Search among crystals that contain zirconium for a target minimum direct gap

The aim was to find, among 13 crystals that contain zirconium, one whose minimum direct gap is 4.43 eV to within 0.10 eV. I used PBE in VASP 6.6.1 and calculated one candidate at a time. Values of the formation energy from earlier calculations are available for all candidates. They are listed here.

| candidate | structure | formation energy (eV/atom) |
|---|---|---|
| ZrHfO4 | I4_1/a | -3.4678 |
| ZrHfTi2O8 | C2/m | -3.2262 |
| Zr3HfO8 | P2 | -3.4606 |
| CsYZr2O6 | P4/mmm | -3.0304 |
| Ba2SrZr2SnO9 | P3m1 | -2.9341 |
| Zr8O13 | R-3 | -3.1120 |
| CsZr2InO6 | P4/mmm | -2.3480 |
| ZrTiO4 | Cmmm | -3.1900 |
| Zr2HfO6 | C2 | -3.2403 |
| Mg2ZrTiO6 | Fm-3m | -2.5045 |
| ZrHfTi2O8 | Amm2 | -3.1509 |
| Sc2ZrHfO7 | Cmc2_1 | -3.2892 |
| ZrSiO4 | Pmmm | -2.7145 |

I relied on a trend seen in earlier results for crystals that contain zirconium: where the formation energy is higher, the minimum direct gap mostly falls.

My first calculation was for CsZr2InO6. The result is 0.44 eV. That is too low, so I turned next to a crystal with a lower formation energy: Sc2ZrHfO7, whose formation energy is -3.2892 eV/atom. It gives 3.10 eV. The result lies below the target, so the next candidate was ZrHfO4, with a lower formation energy of -3.4678 eV/atom. Its result is 4.36 eV. I therefore take this crystal as the answer to the search, after three runs in total.